One at a time, 12 crystals of space group P3m1 that contain carbon are calculated with PET-OMat-S in UPET 0.3.1 until one shows an elastic constant C11 of 388 GPa, within 10 GPa.

Values of the formation energy for all candidates are available from earlier calculations and appear below.

| candidate | formation energy (eV/atom) |
|---|---|
| Si7SnC8 | −0.053 |
| HfSi5SnC5 | 0.127 |
| MoSi3C4 | 0.016 |
| Si2SnC3 | 0.225 |
| VW2CN2 | −0.504 |
| NbW2C2N | −0.441 |
| TiNbC | −0.568 |
| Ti2MoCN2 | −1.083 |
| ZrHf2C2N | −1.316 |
| TaWMo2CN3 | −0.487 |
| VGaSiC | 0.514 |
| VSi5C6 | −0.147 |

Earlier results for crystals of space group P3m1 that contain carbon show that those with a higher formation energy mostly have a lower elastic constant C11, which guides the choice among these candidates.

To begin with, VGaSiC is calculated and yields 112 GPa. With the result below the target, TaWMo2CN3 is chosen for its lower formation energy of −0.487 eV/atom. It gives 592 GPa. A straight line through the last two results puts the target at a formation energy of about −0.062 eV/atom. Of those left, Si7SnC8 comes nearest (−0.053 eV/atom), and it gives 415 GPa. Linear estimation from the last two results suggests a formation energy of about 0.013 eV/atom. Nearest among those left is MoSi3C4, with 0.016 eV/atom, which gives 383 GPa. Since this is within the tolerance of the target value, this crystal is the one that was looked for, found after four runs.